**Selection of indium-doped crystals that contain germanium by substitution energy**

This search looked among 14 indium-doped crystals that contain germanium for one with a substitution energy of 1.02 eV, within 0.10 eV. Candidates were calculated one after another using PBEsol in VASP 6.6.1.

For each candidate, the change in volume per atom from earlier calculations is given here.

| candidate | crystal structure | defect | change in volume (%) |
|---|---|---|---|
| Ni4Pd3SiGe4 | I4mm | In-doped, cell of 24 atoms | 3.239 |
| Ti3GeC2 | P6_3/mmc | In-doped, cell of 48 atoms | 1.150 |
| Ge2Sb2Te5 | Cm | In-doped, cell of 36 atoms | 0.116 |
| Co4Si3Ge | R3 | In-doped, cell of 32 atoms | 2.035 |
| Si4GeSn | Cm | In-doped, cell of 36 atoms | 1.176 |
| Si3Ge3SnC | Pmm2 | In-doped, cell of 32 atoms | -1.131 |
| Cd2GeSnO6 | R3 | In-doped, cell of 40 atoms | 3.852 |
| Sc2AgGeN4 | P-6m2 | In-doped, cell of 32 atoms | 0.867 |
| SiGeSn2O8 | Cmmm | In-doped, cell of 24 atoms | 1.465 |
| Ga2CdGeN4 | I-4 | In-doped, +1.5% biaxial strain in the (001) plane, cell of 32 atoms | 0.712 |
| LiTaGeO5 | C2/c | In-doped, cell of 32 atoms | 2.594 |
| NaLiGeTeO6 | R3 | In-doped, cell of 40 atoms | 3.026 |
| Ge2SiN4 | spinel | In-doped, cell of 28 atoms | 3.040 |
| V3Ge | Pm-3n | In-doped, cell of 32 atoms | 1.679 |

Earlier results for indium-doped crystals that contain germanium showed that those with a larger change in volume per atom mostly had a higher substitution energy. This guided the choice of candidates.

1. In-doped V3Ge was taken as the first candidate. Its substitution energy was 2.10 eV.
2. To bring the value down, a smaller change in volume per atom was needed. In-doped Ga2CdGeN4, with a change in volume per atom of 0.712 %, came next and gave 0.24 eV.
3. A linear estimate from the last two results placed the target near a change in volume per atom of 1.118 %. The closest remaining candidate was In-doped Ti3GeC2, at 1.150 %, which gave 0.84 eV.
4. The straight line through the two latest results met the target at a change in volume per atom of about 1.281 %, and In-doped Si4GeSn, at 1.176 %, was the nearest candidate left. It gave 0.91 eV.
5. The value fell short of the target, so the search moved to a larger change in volume per atom, taking In-doped SiGeSn2O8 (1.465 %). It gave 2.09 eV.

The search closed without a result. From the values obtained and the rule that guided the choice of candidates, the change in volume per atom sought lay between 1.176 % and 1.465 %. Of the candidates still untried, none fell between these limits. Among the crystals computed, In-doped Si4GeSn was closest, at 0.91 eV.